The aim is to find, among 11 crystals that contain lead, one with a volume per atom of 32.7 Å³, within 0.8 Å³. Candidates are calculated one at a time with PBEsol in the unnamed plane-wave code.

The table lists the mean atomic mass of each candidate, which is already known.

| candidate | structure | mean atomic mass (u) |
|---|---|---|
| LaAl2PbO6 | R32 | 50 |
| CdPbTe2 | Pmc2_1 | 144 |
| ZnPb6S7 | R-3m | 109 |
| TiSnPb2O6 | Amm2 | 68 |
| Ti4HgPbC2 | P-6m2 | 78 |
| CdPb3S4 | Pm-3m | 108 |
| Ge7Pb | P3m1 | 89 |
| Si2SnPbC2 | Imm2 | 68 |
| Pb4Te3Se | Pm-3m | 161 |
| Pb3Te2Se | I4/mmm | 159 |
| SnPbTeO2 | I4mm | 97 |

The choice is guided by earlier results for crystals that contain lead: those with a higher mean atomic mass mostly have a larger volume per atom.

Starting with Ti4HgPbC2, the volume per atom comes out as 14.8 Å³. Pb3Te2Se follows, as its mean atomic mass of 159 u is higher and the last result was too low. The result is 31.8 Å³. Since the result is too low, Pb4Te3Se is chosen for its higher mean atomic mass (161 u). It gives 32.2 Å³. With the target of 32.7 Å³ met within the tolerance, this crystal is the one that was looked for.